**The biaxial strain in the (110) plane at which HfWO4 (P4/mmm) attains a prescribed density**

We search for the biaxial strain in the (110) plane that gives HfWO4 (P4/mmm) a density of 11.01 g/cm³ within 0.03 g/cm³. The density is calculated with RPBE in VASP. Only the settings 0, +1, +2 and +3 % are available for calculation.

Starting at +3 %, the result is 10.64 g/cm³. The search has so far given a value that is too low. We used the fact that stretching a crystal usually lowers its density to choose the next setting. That setting is +2 %. The result is 10.80 g/cm³. Drawing a straight line through the last two runs gives about +0.7 %. At +1 %, the nearest available setting, the result is 10.95 g/cm³. The direction was right, but the step was short. At 0 %, further on, the result is 11.11 g/cm³. The search stops at the neighbouring settings 0 % and +1 %. The target of 11.01 g/cm³ lies between the two results. Neither of them is within the tolerance. We report +1 % as the closest, with 10.95 g/cm³. A straight-line estimate between the two gives about +0.6 %.